The aim is to find, among 12 films that contain iron, a crystal whose net spin moment per atom is 1.018 μB, to within 0.040 μB. Candidates are calculated one after the other using PBEsol in Quantum ESPRESSO.

The table below lists the density of states near the Fermi level of each candidate, taken from earlier calculations.

| candidate | crystal structure | film | DOS within 0.2 eV of the Fermi level (states/eV per atom) |
|---|---|---|---|
| InFe2Sb(100) | P2_1 | 10.0 Å | 0.7 |
| BaFe2As2(101) | I4/mmm | 3.7 Å | 0.8 |
| Fe2Si(10-10) | P-3m1 | 10.1 Å | 0.7 |
| Fe3CoNi3(100) | Imm2 | 6.2 Å | 1.2 |
| Fe3Co2(010) | Fmmm | 7.9 Å | 1.1 |
| Fe2O3(0001) | R-3c | 6.6 Å | 0.8 |
| FePd(110) | P4/mmm | 9.4 Å | 0.9 |
| BaFe2S2O(100) | Pmmn | 7.7 Å | 0.5 |
| FeCoB(110) | Fmmm | 3.5 Å | 0.8 |
| FeO(101) | P4_2/mmc | 9.7 Å | 0.8 |
| Fe2CoNi(001) | Cmcm | 8.1 Å | 0.8 |
| AlFeCoNi(110) | – | 8 Å, Fe at the surface | 0.6 |

The choice here is guided by earlier results for films that contain iron, where a higher density of states near the Fermi level has mostly come with a larger net spin moment per atom.

The first candidate is Fe2CoNi(001), and its net spin moment per atom comes out as 1.984 μB.

Too high. Moving to a lower density of states near the Fermi level, the next choice is AlFeCoNi(110) (0.6 states/eV per atom), which yields 1.051 μB.

The answer is AlFeCoNi(110), at 1.051 μB. It took two runs to get there.